## A search through crystals of space group R3m for a wanted value of minimum optical phonon frequency

Problem: among 9 crystals of space group R3m, find one with a minimum optical phonon frequency within 5 cm⁻¹ of 28 cm⁻¹. Method: PBEsol, in the unnamed plane-wave code, calculating one candidate after another.

The table below lists the volume per atom for each candidate, taken from earlier calculations.

| candidate | volume per atom (Å³) |
|---|---|
| Si3Ge4Pb | 23.48 |
| ZrHf2N4 | 13.15 |
| TiNbC | 13.35 |
| HfNbC | 14.84 |
| Al2GaB2N5 | 8.83 |
| Al2GaInSb4 | 30.32 |
| Al4GaP5 | 20.40 |
| GaIn3As4 | 26.82 |
| CaB3C3 | 9.92 |

Since earlier results for crystals of space group R3m show the minimum optical phonon frequency mostly falling as the volume per atom rises, we choose candidates with this in mind.

For the first candidate, GaIn3As4, we obtain a minimum optical phonon frequency of 35 cm⁻¹. This is too high, so we turn to a crystal with a larger volume per atom: Al2GaInSb4, with 30.32 Å³. It gives 31 cm⁻¹. We have found the crystal we were looking for, which ends the search.